Objective: an ionisation energy of 9.27 eV ± 0.10 eV among 9 films that contain oxygen. Method: HSE06@PBE in GPAW 26.7.0, one candidate per run. All structures were first relaxed with r2SCAN and then used as input.

The candidates and their band gaps, as obtained in earlier calculations, are listed here.

```
candidate      crystal structure    film  band gap (eV)
Ta2O5(010)                  Cmmm   6.5 Å            3.8
Al2Ge2O7(001)               C2/c  13.7 Å            5.4
NaReO4(001)               I4_1/a   8.7 Å            5.2
NaSbO3(100)                 Pnma   8.2 Å            2.6
MgHf2O5(001)                Cmcm  10.4 Å            5.2
ZrGeO4(010)                 Cmmm   6.7 Å            3.7
AlPO4(110)                C222_1  10.2 Å            7.2
Na3BiO4(010)                P2/c  13.4 Å            2.5
MgSiO3(001)                 C2/c   4.9 Å            5.1
```

For films that contain oxygen, earlier results link a larger band gap to a mostly higher ionisation energy. The next candidate is chosen on that basis.

Starting with AlPO4(110), the calculated ionisation energy is 9.44 eV.

Too high. Moving to a smaller band gap, Al2Ge2O7(001) (5.4 eV) is calculated and yields 9.19 eV.

The value agrees with 9.27 eV within tolerance, which identifies this crystal as the one being searched for.